## Tuning the lattice parameter c of In4AsN3 (Pmm2) by pressure

Calculations with PET-OMat-S in UPET 0.3.1 were used to determine at which pressure the lattice parameter c of In4AsN3 (Pmm2) came to 5.267 Å, within 0.010 Å. Runs could be performed only at 0, 5, 10 and 20 GPa.

Starting at 0 GPa, the first result was 5.344 Å.

At this stage the result was too high. It is known that pressure usually shortens the lattice parameters, so the search moved to 10 GPa. There the value was 5.199 Å.

A linear estimate from the last two runs put the target at about 5.3 GPa, so the next run was made at the nearest available setting, 5 GPa. It gave 5.264 Å.

This was within the tolerance, and the search ended there.